A beginner's guide to choosing among crystals of space group P2_1/c that contain selenium by density

Which of 10 crystals of space group P2_1/c that contain selenium has a density of 4.5 g/cm³, within 0.1 g/cm³? We calculate the density with PBE in VASP 6.6.1, one candidate at a time.

For every candidate, the mean atomic mass is already known. The table lists it.

| candidate | mean atomic mass (u) |
|---|---|
| SnPSe3 | 77.3 |
| CsGaSe3 | 87.9 |
| MgBeSe4 | 58.2 |
| BaPSe3 | 81.0 |
| PbPSe3 | 95.0 |
| CsBSe3 | 76.1 |
| CoAuSe4 | 95.3 |
| PdTeSe | 104.3 |
| SiPSe3 | 59.2 |
| GePSe3 | 68.1 |

A useful pattern from earlier results: among crystals of space group P2_1/c that contain selenium, a higher mean atomic mass mostly comes with a higher density. We will use this as a guide.

We start with CsBSe3. The calculation gives 4.0 g/cm³.

The result is below the target. Following the rule of thumb, we move to a higher mean atomic mass and choose BaPSe3 (81.0 u), which gives 4.5 g/cm³.

This is within the tolerance of the target, so this crystal is the one we were looking for.